The aim of this search is to find which of 11 crystals of space group Ama2 has a mean nearest-neighbour distance of 2.504 Å, within 0.010 Å. The mean nearest-neighbour distance is calculated with PBEsol in GPAW for one candidate at a time.

Each candidate's mean atomic mass is known from the outset and is listed below.

```
candidate   mean atomic mass (u)
AgGaS2                     60.43
NbCr2Ga                    66.66
SiGe5Sn2                   78.58
CuGeP2                     49.53
CsAg2Br2Cl                 90.65
TaTlCu2S4                  80.08
In2CdS4                    67.18
Nb2MnGe                    78.34
Ag2GePbO4                  69.95
ZnGeAs2                    71.96
ZnIn2Se4                   87.27
```

Among crystals of space group Ama2, earlier results show that those with a higher mean atomic mass mostly also have a larger mean nearest-neighbour distance. This trend guided the choice of candidates.

The first candidate is CuGeP2, and its mean nearest-neighbour distance comes out as 2.259 Å.

The value falls short of the target, and the search therefore moves to a higher mean atomic mass. For NbCr2Ga, with a mean atomic mass of 66.66 u, the result is 2.425 Å.

A linear estimate from the two most recent results places the target near a mean atomic mass of 74.81 u. Among the crystals left, ZnGeAs2, with 71.96 u, is closest and yields 2.418 Å.

For ZnGeAs2, the value moved away from the target rather than towards it. The mean atomic mass therefore does not determine the outcome on its own, and the search goes on. With the result too low, Nb2MnGe is chosen next for its higher mean atomic mass of 78.34 u. It gives 2.501 Å.

Since this lies within the tolerance, the crystal in question is the one sought, and the search stops after four runs.